Exercise: which of 14 crystals of space group F-43m has a phonon-limited resistivity at 300 K of 9.3 μΩ cm, within 1.0 μΩ cm? The phonon-limited resistivity at 300 K is calculated with PBEsol in the unnamed plane-wave code, one candidate at a time. From earlier calculations, the candidates have the following values of Fermi velocity.

```
candidate  mean Fermi velocity (×10⁵ m/s)
TaVRuW                              3.037
TiAlCuW                             2.206
TiNbMo2                             5.333
TiAlNiCu                            3.144
AlCu2Ru                             5.133
AlCuWMo                             5.137
ZrTiIrMo                            3.650
TiNbRhMo                            3.382
NbWMo2                              7.287
TaNb2W                              6.148
TiTaIrMo                            4.825
GaAgPtRu                            3.357
TiIrWMo                             3.653
TaNbRuW                             3.331
```

Earlier results for crystals of space group F-43m show Fermi velocity and phonon-limited resistivity at 300 K mostly moving in opposite directions: a higher Fermi velocity, a lower phonon-limited resistivity at 300 K. The next candidate is chosen accordingly.

Candidate 1 is TiTaIrMo, which gives 10.4 μΩ cm.

The result is above the target, so we move to a higher Fermi velocity and take AlCu2Ru, at 5.133 ×10⁵ m/s. Result: 8.6 μΩ cm.

AlCu2Ru gives 8.6 μΩ cm, close enough to 9.3 μΩ cm. Two runs were needed.